Find which of 10 crystals with the zinc-blende structure that contain arsenic has a lattice parameter a within 0.04 Å of 6.11 Å. Each candidate is calculated in turn, using r2SCAN in VASP.

For every candidate the mean atomic mass is known in advance:

| candidate | mean atomic mass (u) |
|---|---|
| SnAs | 97 |
| BAs | 43 |
| GaAs | 72 |
| TlAs | 140 |
| TiAs | 61 |
| ScAs | 60 |
| LaAs | 107 |
| AsTe | 101 |
| AlAs | 51 |
| InAs | 95 |

For crystals with the zinc-blende structure that contain arsenic, earlier results show the lattice parameter a is mostly larger where the mean atomic mass is higher. That points the way.

Starting with AsTe, the calculated lattice parameter a is 6.59 Å. Too high, so TiAs is tried next, with its lower mean atomic mass of 61 u. Result: 5.74 Å. From the last two results, a straight line places the target at about 78 u in mean atomic mass. We take GaAs (72 u) and obtain 5.67 Å. Against expectation, GaAs moved away from the target. The mean atomic mass is therefore not decisive on its own. The search continues. Since the value falls short of the target, we choose a higher mean atomic mass: InAs (95 u), which gives 6.11 Å. That matches the target within the tolerance, and the search is complete after four runs.